Adjustment of biaxial strain in the (111) plane to obtain a given minimum direct gap in GaP (zinc blende)

For GaP (zinc blende), the biaxial strain in the (111) plane is sought at which the minimum direct gap equals 1.44 eV, with a tolerance of 0.02 eV. The values are obtained from calculations with PBE in VASP 6.6.1. The set of permitted settings comprises -0.8, 0, +0.8 and +1.6 % and nothing beyond these.

At +1.6 %, the first run produces a value of 1.27 eV. The search began at the edge of the range of settings, where the computed value proved too low. All remaining candidates lie on a single side, and among them +0.8 % is examined next, with a result of 1.43 eV. This value lies within the tolerance, and the search concludes.